Tuning the density of Ta (bcc) by share of Ta replaced by In

The aim of this search is to find the share of Ta replaced by In at which the density of Ta (bcc) reaches 16.58 g/cm³, within 0.50 g/cm³. Each setting is checked by a calculation with PBE in VASP. Runs are possible only at the following settings: 0, 25, 50, 75 and 100 %.

A first calculation at 100 % yields 6.83 g/cm³. With the starting setting at the edge of what is available and its result below the target, the search can only proceed in one direction. It moves to 50 %, where the calculation returns 12.47 g/cm³. Drawing a straight line through the two most recent results puts the target near 14 %, so the next run uses the closest available setting, 25 %, and obtains 14.44 g/cm³. The direction of the last step was right but its size was too small, so 0 % is tried next and gives 16.42 g/cm³. The result is within the tolerance, so the workflow accepts it and stops the search.